The target is a band gap of 6.197 eV for MgCN2 (R-3m), with a tolerance of 0.008 eV, and the setting to be varied is the strain along [0001] under uniaxial stress. The calculations are done with G0W0@PBE in VASP. The crystal structures used here had been relaxed beforehand with HSE06. It should be kept in mind that the runs are restricted to the settings -3, -2, -1 and 0 %.

At 0 %, the first run gives a value of 6.246 eV. With the first run at an extreme setting and its value too high, all remaining choices lay on one side. Of these, -2 % was taken next. Its result was 6.176 eV.

A straight line through the last two results reaches the target at about -1.4 %. The nearest available setting is -1 %, which gives 6.215 eV. The target of 6.197 eV lies between the results for -2 % and -1 %, which are neighbouring settings, yet neither result falls within the tolerance. The closest is -1 %, with 6.215 eV. A straight line between the two results reaches the target at about -1.5 %.